We have 12 films that contain gallium. We want one with an ionisation energy of 4.760 eV, give or take 0.070 eV. Each candidate is calculated separately with LDA in GPAW. Here is a table of the mean nearest-neighbour distance for all candidates. The values come from earlier calculations.

| candidate | crystal structure | film | mean nearest-neighbour distance (Å) |
|---|---|---|---|
| GaP(110) | zinc blende | 5.8 Å | 2.34 |
| Ga2AsP(11-20) | P3m1 | 7.8 Å | 2.35 |
| AlGaInAs3(11-20) | P3m1 | 8.1 Å | 2.45 |
| GaTlSe2(100) | I4/mcm | 11.7 Å | 2.61 |
| Ga2GeTe(11-20) | R3m | 8.3 Å | 2.49 |
| AgGaS2(110) | I-42d | 4.0 Å | 2.27 |
| GaAs(110) | Pa-3 | 12.2 Å | 2.42 |
| Ga2O3(0001) | R-3c | 9.0 Å | 1.89 |
| GaInSbAs(11-20) | R3m | 8.5 Å | 2.54 |
| Ga3AlAs4(010) | Cm | 6.0 Å | 2.42 |
| Ga2S3(100) | Imm2 | 5.4 Å | 2.20 |
| Ga3Sb2As(100) | I-4m2 | 8.4 Å | 2.52 |

Here is a useful pattern from earlier results. Among films that contain gallium, the ionisation energy is mostly lower when the mean nearest-neighbour distance is larger. This guides the search. We start with Ga2GeTe(11-20). The calculation gives 4.849 eV. This result is too high. So we pick a crystal with a larger mean nearest-neighbour distance. We choose Ga3Sb2As(100), whose mean nearest-neighbour distance is 2.52 Å. It gives 4.765 eV. This is the crystal we were looking for. The search stops here.